Which share of K replaced by Na brings the lattice parameter c of K3TaNb2O9 (Amm2) to 5.623 Å, within 0.002 Å? PBEsol calculations in VASP 6.6.1 are made at several settings to find out. The available settings are limited to 0, 33.3, 66.7 and 100 %.

The search starts at 33.3 %, which gives 5.657 Å. Too high, but the direction is not yet known, so the next run is at 0 %. It gives 5.672 Å. The direction was wrong. On the other side, at 100 %, the result is 5.623 Å. The target of 5.623 Å is met within the tolerance, and the search is complete.